Searching crystals of space group P6_222 for a target longitudinal speed of sound

The search covers 9 crystals of space group P6_222. The goal is a longitudinal speed of sound of 6.122 km/s, within 0.100 km/s. Each candidate is calculated in turn with PET-OMAD-S in UPET. The mean atomic mass of each candidate is already known:

| candidate | mean atomic mass (u) |
|---|---|
| MoSi2 | 50.71 |
| WSn2 | 140.42 |
| MoSn2 | 111.12 |
| NbGe2 | 79.39 |
| TaSi2 | 79.04 |
| SrPt2Si | 126.47 |
| CrSi2 | 36.06 |
| WPb2 | 199.41 |
| WSi2 | 80.00 |

The candidates are crystals of space group P6_222. In earlier results for such crystals, a higher mean atomic mass mostly went with a lower longitudinal speed of sound. This rule guides the search.

SrPt2Si goes first and gives 4.168 km/s.

That is too low. The next candidate has a lower mean atomic mass. It is TaSi2, at 79.04 u, and it gives 6.167 km/s.

This is the crystal that was sought. The search ends.